This memo records a search for the biaxial strain in the (110) plane at which Ir (fcc) has a volume per atom of 14.53 Å³, within 0.06 Å³, using optB88-vdW in SIESTA. Only the settings -3, -1.5, 0, +1.5 and +3 % can be run.

At 0 %, the first result is 14.66 Å³. Stretching a crystal usually gives it more volume. With the value too high, this points to -1.5 % as the next setting. Result: 14.36 Å³. The results for the adjacent settings -1.5 % and 0 % enclose 14.53 Å³, yet each lies outside the tolerance. The closest result belongs to 0 % and amounts to 14.66 Å³. Joining the two results by a straight line gives an estimate of about -0.7 % for the target.